Share of Na replaced by Cs needed for a chosen Young's modulus in NaI (rock salt)

At which share of Na replaced by Cs does the Young's modulus of NaI (rock salt) reach 22.1 GPa, within 0.6 GPa? We answer this with PET-OMAD-S calculations in UPET 0.3.1. The search is limited to 0, 25, 75 and 100 %. Runs at other settings are not possible.

A first calculation at 25 % returns 16.3 GPa. Below target. With only one run the direction is unclear, so we test 0 %, which gives 22.0 GPa. That is close enough to 22.1 GPa. The search stops after two runs.